In this exercise, the biaxial strain in the (11-20) plane is varied until the maximum zone-centre phonon frequency without LO shift of TeO3 (R-3c) equals 882.44 cm⁻¹ within 3.00 cm⁻¹. The values are calculated with r2SCAN using the unnamed plane-wave code. The search is restricted to the settings at which runs can be performed, namely -4.5, -3, -1.5 and 0 %.

At -1.5 %, the initial run gives 865.18 cm⁻¹. The result lies below the target. To learn in which direction to move, we make a second run at -4.5 % and obtain 901.01 cm⁻¹.

A straight line through the last two runs reaches the target at about -2.9 %. The nearest available setting is -3 %, which gives 883.04 cm⁻¹. This lies within the tolerance of the target, and the search ends here after three runs.

The following table gathers the runs just described, arranged in the order in which they were performed.

| strain (%) | max. phonon at Γ, no LO shift (cm⁻¹) |
|---|---|
| -1.5 | 865.18 |
| -4.5 | 901.01 |
| -3 | 883.04 |